The question here is at which biaxial strain in its plane the band gap of Pb2SeS (single layer) reaches 1.52 eV, within 0.01 eV. We answer it with calculations using PBE in CP2K 2026.2. Calculations are available only at the following settings: 0, +0.5, +1 and +2 %.

Starting at +0.5 %, we obtain 1.46 eV. That is too low, and one run alone does not show which way to go, so a second run is made at +2 %. It gives 1.54 eV. The runs at +0.5 % and +2 % fall on either side of the target. A run at +1 %, in between, gives 1.49 eV. The target of 1.52 eV lies between the results for +1 % and +2 %, two neighbouring settings, and neither comes close enough. The best available is +2 % at 1.54 eV. Interpolating linearly between them puts the target at roughly +1.60 %.